**A screen of crystals of space group Pc that contain selenium for a chosen formation energy**

We want to find which of 8 crystals of space group Pc that contain selenium has a formation energy of −0.25 eV/atom, within 0.01 eV/atom. We calculate the formation energy for one candidate at a time with rev-vdW-DF2 in Quantum ESPRESSO 7.5.

We already know the mean atomic mass of all candidates, as the following table shows.

```
candidate,mean atomic mass (u)
Ge4Se3S,69.94
PdPtSe2S2,87.26
GeSnSeS,75.59
Ge4TeSeS2,70.15
Pd2TeSe3,96.23
Pd2SeS3,64.67
Pd2Se3S,80.30
PdPtTeSe3,111.00
```

Earlier results show a trend for crystals of space group Pc that contain selenium. When their mean atomic mass is higher, their formation energy is mostly higher as well, so I let this guide the choice. The first candidate is GeSnSeS, and its formation energy is −0.41 eV/atom. The value falls short of the target. We therefore try PdPtTeSe3, which has a higher mean atomic mass of 111.00 u, and obtain −0.23 eV/atom. To bring the result down, we look for a crystal with a lower mean atomic mass. Pd2TeSe3, at 96.23 u, gives −0.25 eV/atom. This matches −0.25 eV/atom within the tolerance, so the search ends here after three runs.